### How the strain along [1-100] under uniaxial stress sets the uniaxial stress of SiC (P3m1)

Our aim is a uniaxial stress of 9.01 GPa for SiC (P3m1), within 0.90 GPa, by choosing the strain along [1-100] under uniaxial stress. We find the right setting through PBEsol calculations done with GPAW 26.7.0. We are restricted here to a fixed set of settings, namely -2, -1, +1 and +2 %.

Our starting point is +1 %. There the result is 4.38 GPa.

The result is too low. Physics helps with the next choice here: more stretching needs more tensile stress. Following this, we move to +2 %, which gives 8.65 GPa. This is within the tolerance, so the search ends here.